Problem: at which pressure does the density of PbTiO3 (cubic perovskite) reach 8.30 g/cm³, within 0.03 g/cm³? Calculations with PBE in VASP 6.6.1 answer this. The calculations are restricted to the settings 0, 4, 8, 12 and 16 GPa.

First run: 12 GPa, result 8.56 g/cm³. The last result is too high, and pressure raises the density. Accordingly, 8 GPa is tried next. It yields 8.40 g/cm³.

The linear estimate from the last two runs is about 5.5 GPa. The next run is at the nearest setting, 4 GPa, and gives 8.23 g/cm³. No setting meets the tolerance. The target 8.30 g/cm³ lies between the results for 4 GPa and 8 GPa, which are neighbours, but neither result is close enough. The closest is 4 GPa, with 8.23 g/cm³. A straight line between the two results reaches the target at about 5.6 GPa.